We want to find, among 10 crystals that contain lithium, a crystal whose longitudinal speed of sound is 4.50 km/s, allowing 0.06 km/s. The longitudinal speed of sound is calculated for one candidate after another with rev-vdW-DF2 in CP2K 2026.2. From earlier calculations we already know the volume per atom of every candidate. They are collected here.

```
candidate           volume per atom (Å³)
Li2PtO2 (Immm)                     10.76
LiIn2Ir (Heusler)                  17.42
Li2NiO2 (Immm)                      9.45
Li2AlAg (F-43m)                    15.63
BaLiSb (P-6m2)                     32.04
LiIn2Rh (Heusler)                  17.35
LiGaS2 (I-42d)                     20.24
LiCSN (R3m)                        20.09
LiCl (zinc blende)                 20.59
BaLiBi (P-6m2)                     34.06
```

For crystals that contain lithium, earlier results suggest that where the volume per atom is larger, the longitudinal speed of sound is mostly lower. That points us toward the next candidate.

First we calculate BaLiSb and obtain 3.58 km/s. Since the value is too low, we pick a candidate with a smaller volume per atom. That is LiCl, at 20.59 Å³, which yields 4.55 km/s. This crystal satisfies the requirement, and we can stop after two runs.